## Control of lattice parameter c in Co2PtMo (I4/mmm) by pressure

At which pressure does the lattice parameter c of Co2PtMo (I4/mmm) come to 5.620 Å, within 0.005 Å? This question is addressed by PET-OMat-S calculations performed with UPET. The settings considered here are limited to 0, 2.5, 5, 7.5 and 10 GPa.

At 0 GPa, the first run returns 5.651 Å. The result to date is too high. It is established that pressure usually shortens the lattice parameters, so the search continues with 5 GPa, for which a value of 5.596 Å is obtained. The last two runs, joined by a straight line, indicate a setting of about 2.8 GPa. The nearest available choice is 2.5 GPa, returning 5.623 Å. The result agrees with 5.620 Å to within the tolerance, so the search ends here, after three runs in total.

The runs are tabulated below in the order in which they were made.

| pressure (GPa) | c (Å) |
|---|---|
| 0 | 5.651 |
| 5 | 5.596 |
| 2.5 | 5.623 |